Using MACE-MPA-0 in MACE 0.3.16, I searched for the biaxial strain in the (001) plane at which WMoO6 (P4mm) has a volume per atom of 14.73 Å³, to within 0.03 Å³. The available runs cover -2, -1, 0, +1 and +2 % and nothing in between.

The first run, at 0 %, gives 14.58 Å³.

With the value too low, I used what is known from physics: stretching a crystal usually gives it more volume. That pointed me to +1 %, and the run gave 14.73 Å³. That is close enough, so no further runs were needed.